## Matching a wanted change in volume per atom within indium-doped crystals

I wanted to find, among 13 indium-doped crystals, one with a change in volume per atom of 1.19 % give or take 0.10 %. Each candidate was calculated in turn with PBE in VASP 6.6.1.

For each candidate, the distance to the site's neighbours is known from earlier calculations and is shown below.

\begin{tabular}{lrrr}
\hline
candidate & crystal structure & defect & mean distance to neighbours (Å) \\
\hline
Rb2KCrF6 & Fm-3m & In-doped, cell of 40 atoms & 2.087 \\
CdPb2SeS2 & P3m1 & In-doped, cell of 24 atoms & 2.880 \\
Si3Sn & P-6m2 & In-doped, cell of 32 atoms & 2.570 \\
Pd & fcc & In-doped, cell of 27 atoms & 2.804 \\
Sn3Te2S & P-3m1 & In-doped, cell of 24 atoms & 3.196 \\
AlNiCuAg & F-43m & In-doped, cell of 32 atoms & 2.712 \\
ZnCd3Te2Se2 & P3m1 & In-doped, cell of 32 atoms & 2.858 \\
HfNbO4 & P-4m2 & In-doped, cell of 24 atoms & 2.226 \\
Ga4As3P & P3m1 & In-doped, cell of 32 atoms & 2.582 \\
Cu2ZnSnS4 & I-4 & In-doped, cell of 32 atoms & 2.495 \\
Sr2TlAsI2 & P-6m2 & In-doped, +0.75\% biaxial strain in the (0001) plane, cell of 24 atoms & 3.536 \\
TiCrO4 & Cmmm & In-doped, cell of 24 atoms & 2.142 \\
ZnBe4Pd & F-43m & In-doped, cell of 24 atoms & 2.674 \\
\hline
\end{tabular}

Earlier results for indium-doped crystals suggest that the change in volume per atom is mostly smaller when the distance to the site's neighbours is larger. That guided my choice.

I started with In-doped Cu2ZnSnS4, which gives -0.08 %.

That is too low. The next candidate has a smaller distance to the site's neighbours. It is In-doped Rb2KCrF6, at 2.087 Å, and it gives 3.17 %.

A straight line through the last two results puts the target at a distance to the site's neighbours of about 2.336 Å. Of the candidates left, In-doped HfNbO4 comes nearest with 2.226 Å, and it gives 1.79 %.

Short answer: I didn't find one. Based on the results so far and the rule behind the search, the crystal should have a distance to the site's neighbours between 2.226 Å and 2.495 Å, and I have no untried candidate in that range. For reference, the closest was In-doped HfNbO4 with 1.79 %.